For Mo (bcc), I'm looking for the share of Mo replaced by Nb that gives a density of 9.84 g/cm³ ± 0.08 g/cm³, using LDA in Quantum ESPRESSO. For this check, the available settings are 0, 25, 50, 75 and 100 %, so the answer has to come from one of those.

At 100 % the result is 8.99 g/cm³. First run: an extreme setting, and the value is too low. There is nothing further out in that direction, so the search moves the other way. 75 % gives 9.42 g/cm³. A straight line through the last two runs reaches the target at about 51 %. The nearest available setting is 50 %, which gives 9.79 g/cm³. That is within the tolerance, so the search stops here.